# Strain along a shortest lattice vector under uniaxial stress as a means of setting the film height of Bi3SbTe6 (single layer)

For Bi3SbTe6 (single layer), we seek the strain along a shortest lattice vector under uniaxial stress that brings the film height to 7.666 Å, allowing a deviation of 0.010 Å. The values come from the chgnet package calculations with CHGNet 0.3.0. Calculations are available at -2.4, -1.2, 0, +1.2 and +2.4 % and at no other settings.

The search opens with a run at 0 %, which gives 7.574 Å. This is too low. Since a single run does not show in which direction to move, a second run is made at +2.4 %. It gives 7.470 Å. Fitting a straight line to the last two runs gives an estimate of about -2.1 % for the target. With -2.4 % as the nearest available setting, the result is 7.660 Å. That is close enough to the target of 7.666 Å, so no further run is needed.